# Finding the biaxial strain in the (0001) plane at which LuAlO3 (R3c) reaches the wanted minimum optical phonon frequency

We look for the biaxial strain in the (0001) plane at which LuAlO3 (R3c) has a minimum optical phonon frequency of 108 cm⁻¹, within 1 cm⁻¹. All runs use PBEsol in VASP. The available settings are limited to -0.8, 0, +0.8 and +1.6 %.

At 0 %, the first run gives 104 cm⁻¹. The value is too low, but a single run cannot tell which way to move. At -0.8 % we get 108 cm⁻¹. This is within tolerance of the target, so the search ends.